For NbFeS4 (P-6m2), the biaxial strain in the (0001) plane was sought at which the in-plane stress equalled -1.49 GPa to within 0.30 GPa. All runs used PBE+D3(BJ) in GPAW. No runs could be made outside the settings -1.5, -0.75, +0.75 and +1.5 %.

The starting point was +0.75 %. The result was 1.45 GPa. Because more stretching needs more tensile stress, and because the value so far was too high, the search continued with -0.75 %. This run gave -1.56 GPa. The tolerance was met, and the search ended here. The runs, interpolated, gave about -0.715 % as the setting for exactly -1.49 GPa.